Reaching a set mean nearest-neighbour distance in CdSiAs2 (I-42d) by changing the share of As replaced by Sb

The question is at which share of As replaced by Sb the mean nearest-neighbour distance of CdSiAs2 (I-42d) reaches 2.5393 Å, within 0.0080 Å. We answer it with r2SCAN calculations in VASP 6.6.1. The available runs are at 0, 25, 50, 75 and 100 % only.

At 0 % the result is 2.4367 Å. The first run used a setting at the end of the range. Its result was too low. Only settings on one side remain. The next run uses 50 %. It gives 2.5157 Å.

From the last two runs, a straight line gives about 65 %. Closest available is 75 %, which gives 2.5369 Å. That is inside the tolerance. No further runs are needed.